# Finding the strain along [111] under uniaxial stress that sets the minimum direct gap of MgSe (rock salt)

At which strain along [111] under uniaxial stress does the minimum direct gap of MgSe (rock salt) reach 3.062 eV, within 0.007 eV? We answer this with EV93 calculations in VASP 6.6.1. The structures were relaxed beforehand with r2SCAN. We can only run the calculations at -3, -2, -1 and 0 %.

A first calculation at 0 % returns 3.108 eV. After a first run at the end of the range that came out too high, only one direction is left. -2 % gives 3.019 eV. A straight line through the last two runs reaches the target near -1.0 %. The closest available setting is -1 %, which gives 3.067 eV. This lies within the tolerance of the target. The search took three runs.